### The density of crystals of space group P-6m2 and the search for a target value

This part of the report searches 10 crystals of space group P-6m2 for one with a density of 8.10 g/cm³, within 0.30 g/cm³, and the density of each candidate is calculated in turn with PBE in Quantum ESPRESSO. The mean atomic mass of every candidate is already known and is listed in the table below.

| candidate | mean atomic mass (u) |
|---|---|
| Fe3Cu3Sn2 | 74.4 |
| TiWPC | 68.7 |
| Ru6WMo | 110.8 |
| Co6WMo | 79.2 |
| LaYSc2O6 | 41.4 |
| YNbSN2 | 48.4 |
| TaVC2 | 64.0 |
| Ti2NCl | 36.3 |
| HfCrN2 | 64.6 |
| Lu2GaInO6 | 63.0 |

Earlier results for crystals of space group P-6m2 show that those with a higher mean atomic mass mostly also have a higher density, and this trend was used to guide the choice of candidates.

I started with TaVC2, and its density comes out as 10.50 g/cm³. As this is too high, a crystal with a lower mean atomic mass was needed, so YNbSN2 (mean atomic mass of 48.4 u) came next and gave 5.35 g/cm³. A linear estimate from the last two results places the target near a mean atomic mass of 56.7 u. Among the candidates left, Lu2GaInO6 is closest at 63.0 u, and its result is 8.08 g/cm³. That is within the tolerance, which identifies this crystal as the one being searched for.